Searching crystals that contain indium for a given shear modulus

Candidates: 9 crystals that contain indium. Target shear modulus: 25.13 GPa, within 4.00 GPa. Method: PET-OMAD-S+D3(BJ) in UPET, one candidate at a time.

Earlier calculations give the formation energy of each candidate:

| candidate | structure | formation energy (eV/atom) |
|---|---|---|
| AlIn4Sb3P2 | R3m | -0.011 |
| InPS4 | I-4 | -0.482 |
| AlIn3Sb3As | R3m | -0.030 |
| Al2GaInSb4 | P1 | -0.021 |
| AlGaInP3 | Imm2 | -0.332 |
| YSc2InN4 | I-4m2 | -1.540 |
| AlGaIn4N6 | Pc | -0.335 |
| Y5InN6 | C2/m | -1.667 |
| Y2Al3In3N8 | R-3m | -0.884 |

Among crystals that contain indium, a higher formation energy mostly goes with a lower shear modulus. Earlier results show this. The choice of candidate follows it.

1. The first candidate is Y5InN6. Its shear modulus comes out at 108.93 GPa.
2. The result is too high. Next is AlGaIn4N6, with a higher formation energy (-0.335 eV/atom). It gives 59.47 GPa.
3. The value lies above the target. A candidate with a higher formation energy is needed. AlIn4Sb3P2, at -0.011 eV/atom, gives 20.16 GPa.
4. Linear estimate for the formation energy: about -0.052 eV/atom. Nearest remaining candidate: AlIn3Sb3As, at -0.030 eV/atom. Result: 21.77 GPa.

The result for AlIn3Sb3As is 21.77 GPa, which meets the target. The search is done.